Crystals of two elements: selection by static permittivity

Among 9 crystals of two elements, one is sought whose static permittivity equals 50.5 within 0.5. Each candidate is calculated in turn with PBEsol in Quantum ESPRESSO. For each candidate, the minimum direct gap has already been calculated. These values are given in the table that follows.

| candidate | structure | minimum direct gap (eV) |
|---|---|---|
| SiO2 | P4_32_12 | 5.59 |
| SrH2 | fluorite | 2.60 |
| LiBr | zinc blende | 4.86 |
| B6As | R-3m | 2.66 |
| LiBr | rock salt | 4.99 |
| Al2O3 | Cmc2_1 | 4.16 |
| GaN | NiAs type | 1.74 |
| TlI | rock salt | 1.75 |
| BeS | wurtzite | 5.02 |

In earlier results for crystals of two elements, those with a larger minimum direct gap mostly had a lower static permittivity. The search relies on this trend when choosing candidates.

1. The first calculation is made for LiBr (zinc blende) and yields 4.8.
2. This is too low, so the next candidate should have a smaller minimum direct gap: GaN, with 1.74 eV. It gives 50.3.

That result is within the tolerance, so this is the crystal that was sought.